# Finding the biaxial strain in the (10-10) plane that gives TlMo3Te3 (P6_3/m) its wanted volume per atom

We ask at which biaxial strain in the (10-10) plane the volume per atom of TlMo3Te3 (P6_3/m) reaches 24.918 Å³, within 0.020 Å³, and answer this with calculations using PBEsol in VASP. Only the settings -1.5, -1, -0.5 and 0 % enter the calculations, so the answer must come from among them.

We begin at 0 % and obtain 25.054 Å³. The search now has a value that is too high. Because stretching a crystal usually gives it more volume, it turns to -0.5 %, and this run produces 24.921 Å³. With this result inside the tolerance, the search concludes.